For LiZnP (half-Heusler), we ask which strain along [001] under uniaxial stress gives a volume per atom of 14.568 Å³, with a tolerance of 0.006 Å³, and answer it with LDA runs in ABINIT. Runs can be performed at -1.5, -1, -0.5 and 0 %, but not at any intermediate setting.

Our first run is at 0 % and gives 14.607 Å³. So far the value is too high. We know that stretching a crystal usually gives it more volume, so the search continues with -1 % and obtains 14.528 Å³.

Drawing a straight line through the latest two points puts the target near -0.49 %. At -0.5 %, the closest setting, the result is 14.567 Å³. That result meets the target of 14.568 Å³ within the tolerance, and we stop after three runs.